Among 8 single layers, the search is for a crystal with an electron affinity of 8.0 eV, allowing 0.1 eV. Each candidate's electron affinity is computed in turn with r2SCAN in the unnamed code. The geometries were not optimised in these calculations but taken from an earlier relaxation with PBEsol. The table below lists the candidates together with their band gap, as obtained in earlier calculations.

```
candidate  band gap (eV)
CrBr3               2.31
MnNiCl4             1.57
CrCoS2Br2           0.15
NiPO3               2.29
CrIBr2              1.95
CoNiO4              0.21
MnPO3               2.43
CrI3                1.61
```

Earlier results for single layers show that those with a larger band gap mostly have a smaller electron affinity, and this guides the choice among the candidates. Calculated first, MnPO3 has an electron affinity of 4.6 eV. The result falls short of the target, and the search turns to a smaller band gap. The choice is CoNiO4, at 0.21 eV, which yields 8.0 eV. With this value close to 8.0 eV, the search has found its crystal after two runs.